To find out at which strain along the line at right angles to a shortest lattice vector under uniaxial stress the minimum direct gap of In4TeSeS2 (single layer) equals 2.10 eV to within 0.01 eV, a series of HSE06@PBE calculations was run in GPAW 26.7.0. These calculations start from crystal structures which had been relaxed with r2SCAN beforehand. Only the settings -2, -1, 0, +1 and +2 % were available for the runs.

A first run was made at -1 % and gave 2.16 eV. The result is above the target, but with only one run it is not clear in which direction to change the setting, so I ran a second calculation at +1 %, giving 2.03 eV. The last two runs give a straight line that meets the target at roughly -0.1 %, and the run at the closest available setting, 0 %, gives 2.10 eV. This value is sufficiently close to the target, and so no further runs were needed.